Finding the pressure at which TiPbSO2 (Amm2) reaches a target minimum direct gap

We sought the pressure at which the minimum direct gap of TiPbSO2 (Amm2) reaches 1.012 eV, within 0.030 eV, using optB86b-vdW calculations in VASP 6.6.1. Only the settings 0, 4, 8 and 12 GPa are accessible in the present set of runs.

At 0 GPa, the initial calculation yields 1.323 eV. 4 GPa was tried next, because the first run, made at the end of the range of settings, gave a value that was too high and left candidates on one side only. It gave 1.008 eV. Since this result is within the tolerance, no further runs were needed. In total, the search took two runs.